I wanted to find out which of 13 crystals that contain iron had a band gap on the k-point mesh of 1.45 eV, within 0.10 eV. The candidates were calculated one at a time with PBE+U in VASP. A gap below 0.1 eV counts as zero.

From earlier calculations, the formation energy of every candidate was already known. These values are listed below.

```
candidate          formation energy (eV/atom)
Mn4Fe3PtO12 (P-1)                      -1.677
La4MnFeO8 (Cmmm)                       -3.135
NbFeCuO4 (P4_322)                      -2.038
Sr2FeWO6 (P2_1/c)                      -2.681
FeAg6O4 (P6_3mc)                       -0.419
Sr3VFe2O8 (P1)                         -2.594
K3FeCuO4 (Cmcm)                        -1.492
Rb2KFe3O6 (P-1)                        -1.646
Fe7SbO12 (Cm)                          -1.594
Eu2Fe12Co5 (R-3m)                       0.111
NaAlFeF6 (Imma)                        -3.220
CsFeMo2O8 (P-3m1)                      -2.096
FeTeO3F (P2_1/c)                       -1.858
```

For crystals that contain iron, earlier results had shown that a higher formation energy mostly went with a smaller band gap on the k-point mesh. The next candidate was chosen with this in mind.

The first candidate was NaAlFeF6, with a calculated band gap on the k-point mesh of 3.38 eV.

The value was too high. The next candidate therefore had a higher formation energy: K3FeCuO4, with -1.492 eV/atom, which gave 0.39 eV.

A linear estimate based on the last two results gave a formation energy of about -2.105 eV/atom. The closest remaining candidate, CsFeMo2O8 at -2.096 eV/atom, gave 2.51 eV.

A linear estimate from the last two results placed the target at a formation energy of about -1.794 eV/atom. The nearest candidate left was FeTeO3F (-1.858 eV/atom), which gave 2.63 eV.

The result for FeTeO3F did not follow the rule of thumb and moved away from the target. Other factors besides the formation energy must have played a part, and the search went on. Since the result was above the target, I moved to a higher formation energy and took Rb2KFe3O6 (-1.646 eV/atom). This gave 1.75 eV.

The last two results, joined by a straight line, pointed to a formation energy of about -1.574 eV/atom. The next candidate was therefore Fe7SbO12, with -1.594 eV/atom, and it gave 1.51 eV.

This matched the target of 1.45 eV, and the search was stopped.